Which of 10 crystals of space group Pnnm has a bulk modulus of 140.56 GPa, within 3.00 GPa? We calculate the bulk modulus with PBE in CP2K, one candidate at a time. We already know the mean nearest-neighbour distance of each candidate from previous calculations. The values are as follows.

| candidate | mean nearest-neighbour distance (Å) |
|---|---|
| RuSb2 | 2.67 |
| FeP2 | 2.25 |
| FeSe2 | 2.38 |
| IrTe2 | 2.71 |
| OsP2 | 2.29 |
| RuSe2 | 2.48 |
| FeAs2 | 2.37 |
| RuP2 | 2.29 |
| RuAs2 | 2.47 |
| OsSe2 | 2.48 |

For crystals of space group Pnnm, earlier results link a larger mean nearest-neighbour distance to a lower bulk modulus in most cases. We let this steer the search. Our first choice, FeP2, yields 178.13 GPa. Since the value lies above the target, we move to a larger mean nearest-neighbour distance and take FeSe2, at 2.38 Å. It yields 117.72 GPa. The result falls short, so we pick OsP2, whose mean nearest-neighbour distance is smaller at 2.29 Å. We obtain 210.96 GPa. The last two results, on a straight line, place the target at a mean nearest-neighbour distance near 2.36 Å. FeAs2 lies closest with 2.37 Å and gives 139.46 GPa. FeAs2 gives 139.46 GPa, which meets the target of 140.56 GPa.